We searched for the strain along [001] under uniaxial stress that gave ZnPd (P4/mmm) a mean nearest-neighbour distance of 2.6804 Å, within 0.0008 Å. The calculations used PBE in SIESTA. The available settings were -1.6, -0.8, 0, +0.8 and +1.6 %. No others could be used.

At 0 %, the first run gave 2.6764 Å. Stretching a crystal usually moves its atoms apart. The value so far was too low, so this fixed the side to search. We ran +0.8 % and obtained 2.6801 Å. That met the tolerance. The search was over after two runs.